At which strain along [0001] under uniaxial stress does the minimum direct gap of GaAlN2 (R-3m) come to 3.510 eV? The tolerance is 0.007 eV. To answer this, I ran r2SCAN calculations in GPAW 26.7.0. A relaxation with PBEsol was done first. The calculations here use the resulting structures. The set of possible settings is -0.8, 0, +0.8 and +1.6 %, and no others can be run.

The search begins at 0 %. Here the result is 3.542 eV. This value is too high. One run does not show which way to go. So a second run is made at +1.6 %. It gives 3.417 eV. The runs at 0 % and +1.6 % enclose the target. The setting +0.8 % lies between them. There the result is 3.505 eV. This is within the tolerance. The search is complete.

All runs are collected in the following table. They appear in the order in which they were done.

| strain (%) | minimum direct gap (eV) |
|---|---|
| 0 | 3.542 |
| 1.6 | 3.417 |
| 0.8 | 3.505 |